Runs with PET-OMAD-S in UPET 0.3.1 are to find the biaxial strain in the (0001) plane at which the volume per atom of NaN3 (R-3m) is 14.312 Å³, within 0.040 Å³. The settings are limited to -1.6, -0.8, 0, +0.8 and +1.6 %.

Beginning at 0 %: 14.649 Å³.

Stretching a crystal usually gives it more volume. With the value too high, this points to −1.6 %, which gives 14.289 Å³.

The target of 14.312 Å³ is met within tolerance, so the search stops here.